We are looking for a density of 6.38 g/cm³, within 0.20 g/cm³, among 8 crystals that contain tin. The density is calculated for one crystal at a time, with PBEsol in GPAW.

We already know the mean atomic mass of every candidate, as listed below.

| candidate | mean atomic mass (u) |
|---|---|
| SnPb2Se3 (I4/mmm) | 128.34 |
| BaCaSn2O6 (P4/mmm) | 51.08 |
| Si8GeSnC10 (Pm) | 26.81 |
| Si5SnC2 (P-42m) | 35.39 |
| Ni3CuSn2Bi (Cm) | 98.00 |
| Sn3SeS2 (P2/m) | 83.20 |
| Ti2SnPb3O9 (Pm) | 65.34 |
| Sn3C (Pmn2_1) | 92.04 |

Earlier results for crystals that contain tin show that those with a higher mean atomic mass mostly have a higher density. We use this to guide the choice.

The first candidate is Ti2SnPb3O9. Its density comes out as 8.42 g/cm³.

That's above the target. Next is Si5SnC2, whose mean atomic mass is lower at 35.39 u, and it gives 3.76 g/cm³.

A straight line through the last two results puts the target at a mean atomic mass of about 52.23 u. Of the remaining candidates, BaCaSn2O6 comes nearest (51.08 u), and it gives 6.30 g/cm³.

This crystal fits the target, and the search is done.